# Finding the biaxial strain in the (001) plane that gives W3MoS8 (Imm2) a wanted effective electron mass

Question: at what biaxial strain in the (001) plane is the effective electron mass of W3MoS8 (Imm2) equal to 0.80 mₑ, within 0.01 mₑ? Method: GFN1-xTB calculations with tblite. Keep in mind that runs can be done at -1.6, -0.8, 0, +0.8 and +1.6 % and nowhere in between.

Start with 0 %: the result is 0.83 mₑ. Too high. To learn which way to move, we run a second time at +1.6 % and get 0.78 mₑ.

A straight line through the last two runs reaches the target at about +0.96 %. The nearest available setting is +0.8 %, which gives 0.80 mₑ. This is within the tolerance, so the search stops here.